## Selecting from crystals of space group Pm by Young's modulus

Among 9 crystals of space group Pm, which one has a Young's modulus of 81 GPa, within 3 GPa? To answer this, we calculate the Young's modulus with PET-OMat-S in UPET, one candidate after another.

For each candidate, the mean nearest-neighbour distance has already been calculated. We collect these values here.

```json
[
  {"candidate": "Al2GaSb2As", "mean nearest-neighbour distance (Å)": 2.5816},
  {"candidate": "Al4Ga2Sb3As3", "mean nearest-neighbour distance (Å)": 2.5528},
  {"candidate": "Zr2Ni4PdIrSi8", "mean nearest-neighbour distance (Å)": 2.3817},
  {"candidate": "Be2Ge2As3P", "mean nearest-neighbour distance (Å)": 2.2866},
  {"candidate": "AlGa5Sb6", "mean nearest-neighbour distance (Å)": 2.6908},
  {"candidate": "YScAlGaN4", "mean nearest-neighbour distance (Å)": 1.9882},
  {"candidate": "TiCoNi2Ge4", "mean nearest-neighbour distance (Å)": 2.4101},
  {"candidate": "AlGa5As5P", "mean nearest-neighbour distance (Å)": 2.4546},
  {"candidate": "Ni3PdPt4Si8", "mean nearest-neighbour distance (Å)": 2.3704}
]
```

Among crystals of space group Pm, a larger mean nearest-neighbour distance mostly goes with a lower Young's modulus. We use this to guide the search.

1. First, AlGa5Sb6 is calculated. Its Young's modulus is 74 GPa.
2. The result lies below the target. We therefore turn to a crystal with a smaller mean nearest-neighbour distance: Al2GaSb2As, at 2.5816 Å. Its value is 77 GPa.
3. The last two results define a straight line. It reaches the target at a mean nearest-neighbour distance of about 2.4360 Å. Among those left, AlGa5As5P is closest, at 2.4546 Å, and gives 99 GPa.
4. Drawing a straight line through the last two points, we expect the target at a mean nearest-neighbour distance of roughly 2.5585 Å. We take Al4Ga2Sb3As3 (2.5528 Å), the nearest remaining. The result is 80 GPa.

This is the crystal we were looking for.